The question is which of 10 crystals of space group I4/mmm has a maximum atomic spin moment of 1.93 μB, to within 0.07 μB. We answer it with PBE+U calculations in VASP 6.6.1, one candidate at a time.

We collect the volume per atom of the candidates, taken from earlier calculations, in the following table.

| candidate | volume per atom (Å³) |
|---|---|
| Cs2KCoF6 | 19.16 |
| Rb3CoF6 | 19.34 |
| Ba3Co2O6 | 15.81 |
| Ba5Mn2BiO10 | 16.43 |
| BaSr2Mn2O7 | 13.22 |
| Cs3CoF6 | 21.83 |
| La2Y2Ni3O10 | 11.85 |
| K2SrV2O7 | 13.27 |
| Sr4Ti2CrO10 | 12.81 |
| K3CoF6 | 17.43 |

We rely on earlier results for crystals of space group I4/mmm, in which a larger volume per atom mostly accompanies a larger maximum atomic spin moment, to select among the candidates.

We start with Ba3Co2O6, whose maximum atomic spin moment comes out at 2.85 μB.

To bring the value down, we select Sr4Ti2CrO10, whose volume per atom of 12.81 Å³ is smaller, and obtain 2.04 μB.

The straight line through the last two results meets the target at a volume per atom of about 12.40 Å³, so La2Y2Ni3O10, with 11.85 Å³, comes next. It gives 1.56 μB.

Search terminated without result. From the results so far and the search rule, the sought crystal should have a volume per atom between 11.85 Å³ and 12.81 Å³. None of the untried candidates falls in this interval. Closest value obtained: 2.04 μB, for Sr4Ti2CrO10.